The question is at which strain along [001] under uniaxial stress the density of Ge4TeSe2S (Pm) reaches 5.13 g/cm³, within 0.01 g/cm³. Calculations with rev-vdW-DF2 in VASP answer it. Runs are possible only at the following settings: 0, +1.5, +3 and +4.5 %.

Run 1: +4.5 %. Result: 5.07 g/cm³. Status: the value is too low. Known relation: stretching a crystal usually lowers its density. Next setting: +3 %. Result: 5.13 g/cm³. The target of 5.13 g/cm³ is met within the tolerance. The search stops here.